Target: an in-plane stress of -1.444 GPa ± 0.100 GPa for NiAg2Hg (C2/m). Setting varied: biaxial strain in the (100) plane. Method: PBE in VASP 6.6.1. Runs are available only at -1.6, -0.8, +0.8 and +1.6 %.

A first calculation at +1.6 % yields 2.011 GPa. Because more stretching needs more tensile stress, a value that is too high calls for a move toward +0.8 %. That run gives 1.029 GPa. The change was in the right direction but too small. Going further, to -1.6 %, gives -1.709 GPa. Since the runs at -1.6 % and +0.8 % bracket the target, -0.8 % is tried next and gives -1.157 GPa. The search ends without a match. Results for -1.6 % and -0.8 %, adjacent settings, lie on either side of -1.444 GPa, both outside the tolerance. The nearest is -1.6 % at -1.709 GPa. Interpolating linearly gives about -1.22 %.